The mean nearest-neighbour distance of Sc2PICl2 (single layer) is to be brought to 2.5885 Å, within 0.0010 Å, by choosing the biaxial strain in its plane. The calculations use UPET 0.3.1 with PET-OMat-S. Calculations can be done at -3, -1.5, 0, +1.5 and +3 % and at no other setting.

At +1.5 %, the first run gives 2.6094 Å. It is known that stretching a crystal usually moves its atoms apart. With the current value too high, the search continues at -1.5 %, which yields 2.5949 Å. A straight line through the last two runs reaches the target at about -2.8 %. The nearest setting available is -3 %, which gives 2.5881 Å. The result lies close enough to 2.5885 Å, so the search stops after three runs.